# A crystal with a target minimum direct gap from a set of crystals of space group P-3

The aim is to find which of 8 crystals of space group P-3 has a minimum direct gap of 4.9 eV, within 0.1 eV. The minimum direct gap is calculated with PBE in Quantum ESPRESSO, one candidate at a time. The candidates, with their known mean atomic mass:

\begin{tabular}{lr}
\hline
candidate & mean atomic mass (u) \\
\hline
SrLi2MgP2O8 & 22.55 \\
BaNa2MgP2O8 & 28.40 \\
TiTl2As2S6 & 72.62 \\
K2Si2Pb2O7 & 50.83 \\
CaLi2MgP2O8 & 19.16 \\
K2Sr2Si2O7 & 32.43 \\
Li2MgPbP2O8 & 31.09 \\
BaLi2MgP2O8 & 26.10 \\
\hline
\end{tabular}

For crystals of space group P-3, earlier results show that a higher mean atomic mass mostly goes with a smaller minimum direct gap, and the choice of candidates follows this. First, BaNa2MgP2O8 is calculated: 5.3 eV. Too high, so we move to a higher mean atomic mass: K2Sr2Si2O7, with 32.43 u, gives 3.2 eV. A straight line through the last two points meets the target at a mean atomic mass of about 29.17 u, so Li2MgPbP2O8 (31.09 u) is next. It gives 4.9 eV. With the target of 4.9 eV met within tolerance, this crystal ends the search. In total, three runs were made.